Using MACE-MPA-0 in MACE 0.3.16, we calculate the density of 11 crystals of space group I4_1/amd that contain nitrogen one by one until a value of 11.5 g/cm³, within 0.4 g/cm³, is found. Below, each candidate is listed with its known mean atomic mass.

```
candidate	mean atomic mass (u)
SrLi4N2	20.48
Ta2CN	96.98
Ti2N	36.58
TiNbN2	42.20
V2N	38.63
TaNbN2	75.47
YInN2	57.94
Mo2N	68.64
BaLi4N2	27.59
CaLi4N2	13.69
ScAlN2	24.99
```

For crystals of space group I4_1/amd that contain nitrogen, earlier results indicate that the density is mostly higher where the mean atomic mass is higher. This trend guides the search. The first candidate is V2N, with a calculated density of 6.0 g/cm³. Since the result falls short of the target, the next candidate has a higher mean atomic mass. This is TaNbN2 (75.47 u), which gives 11.3 g/cm³. This crystal meets the target, and no further candidates are examined.